Task: among 15 mercury-doped crystals that contain oxygen, find one with a maximum gap near the Fermi level of 0.56 eV, within 0.10 eV. Each candidate is calculated separately with PBEsol in VASP 6.6.1. From earlier calculations, the change in volume per atom is already known for each candidate:

```
candidate   crystal structure                                                                defect  change in volume (%)
NaAgH2O2             P2_12_12                                            Hg-doped, cell of 36 atoms                  0.01
ZnAg2SiO4                  Pc                                            Hg-doped, cell of 32 atoms                  2.09
CaTaAlO5                 C2/c                                            Hg-doped, cell of 32 atoms                  3.28
AlGaO3                    R3c                                            Hg-doped, cell of 40 atoms                  2.55
NaLaO2                   R-3m                                            Hg-doped, cell of 28 atoms                  1.33
AlCuO2               P6_3/mmc    Hg-doped, −1% biaxial strain in the (0001) plane, cell of 32 atoms                  1.48
Li3Al2GaO6               C2/m                                            Hg-doped, cell of 36 atoms                  5.53
MgAlInO4                  R3m                                            Hg-doped, cell of 28 atoms                  4.50
ScIn3O6                    R3                                            Hg-doped, cell of 40 atoms                  0.94
AlInCdO4                  R3m  Hg-doped, +1.5% biaxial strain in the (0001) plane, cell of 28 atoms                  0.70
MgAl2O4                   R3m                                            Hg-doped, cell of 28 atoms                  5.31
InCuO2                   R-3m                                            Hg-doped, cell of 28 atoms                  1.61
Na3AgO                  Pm-3m                                            Hg-doped, cell of 35 atoms                  0.43
BPO4                      I-4                                            Hg-doped, cell of 48 atoms                  4.91
LiTaO3                    R3c                                            Hg-doped, cell of 40 atoms                  4.60
```

To pick the next candidate, we use a trend seen in earlier results for mercury-doped crystals that contain oxygen: a larger change in volume per atom mostly comes with a larger maximum gap near the Fermi level.

We start with Hg-doped NaAgH2O2. Its maximum gap near the Fermi level comes out as 0.41 eV. With the value below the target, Hg-doped Na3AgO is chosen for its larger change in volume per atom of 0.43 %. It yields 0.31 eV. Contrary to the rule of thumb, the result for Hg-doped Na3AgO lies further from the target, which shows that change in volume per atom is not all that matters. We carry on. Since the result is too low, we pick a crystal with a larger change in volume per atom, namely Hg-doped ScIn3O6 (0.94 %), and get 1.45 eV. Drawing a straight line through the last two results gives a change in volume per atom of about 0.54 %. The closest remaining candidate is Hg-doped AlInCdO4, at 0.70 %, which gives 0.61 eV. That is within the tolerance, so this crystal is the answer, found after four runs.